# Choosing the strain along [010] under uniaxial stress at which Ta2O5 (C2/m) attains a required density

For Ta2O5 (C2/m), which strain along [010] under uniaxial stress gives a density of 6.072 g/cm³, within 0.007 g/cm³? We answer this with calculations in UPET 0.3.1, using PET-MAD-S 1.6. Runs are possible at -1.6, -0.8, 0, +0.8 and +1.6 % and at no other settings.

Starting at -0.8 %, we obtain 6.011 g/cm³. This is below the target. With only one result, the direction is not yet known, so a second run at +0.8 % is needed. It yields 6.095 g/cm³. The last two points, joined by a straight line, reach the target at about +0.36 %. The closest available setting, 0 %, gives 6.059 g/cm³. The search ends without a setting that fits. Between 0 % and +0.8 %, which sit next to each other among the available settings, the results bracket 6.072 g/cm³ but both miss the tolerance. The nearer one is 0 %, giving 6.059 g/cm³, and a straight-line estimate places the target at about +0.29 %.

Below, the runs just described are listed in the order in which they took place.

| strain (%) | density (g/cm³) |
|---|---|
| -0.8 | 6.011 |
| 0.8 | 6.095 |
| 0 | 6.059 |